The goal is a formation energy of -0.335 eV/atom, within 0.030 eV/atom, and the candidates are 10 crystals that contain tantalum. Calculations with PBEsol in VASP 6.6.1 are done for one candidate at a time.

Previous calculations provide the volume per atom for all candidates, summarised here.

```json
[
  {"candidate": "TaPbP2Cl (Ima2)", "volume per atom (Å³)": 22.34},
  {"candidate": "TaAl2 (P6/mmm)", "volume per atom (Å³)": 15.96},
  {"candidate": "Ta4CoNi (P4/mmm)", "volume per atom (Å³)": 16.91},
  {"candidate": "TaMoCN (P4/mmm)", "volume per atom (Å³)": 10.43},
  {"candidate": "ZrTa2MoSi2 (Fmm2)", "volume per atom (Å³)": 16.10},
  {"candidate": "LaTa2TlO7 (P4/mmm)", "volume per atom (Å³)": 15.07},
  {"candidate": "HfTa2Mo3C6 (Pm)", "volume per atom (Å³)": 10.75},
  {"candidate": "TaNbP2 (P-3m1)", "volume per atom (Å³)": 15.65},
  {"candidate": "Ta7In (Im-3m)", "volume per atom (Å³)": 17.91},
  {"candidate": "Ta2NbGe6 (C222)", "volume per atom (Å³)": 15.84}
]
```

The selection is guided by a trend seen in earlier results for crystals that contain tantalum: a larger volume per atom mostly comes with a higher formation energy.

We start with LaTa2TlO7, which gives -2.817 eV/atom. That is too low. A candidate with a larger volume per atom is needed, so TaPbP2Cl (22.34 Å³) comes next and gives -0.318 eV/atom. The result lies within the tolerance, which makes this the crystal the search set out to find.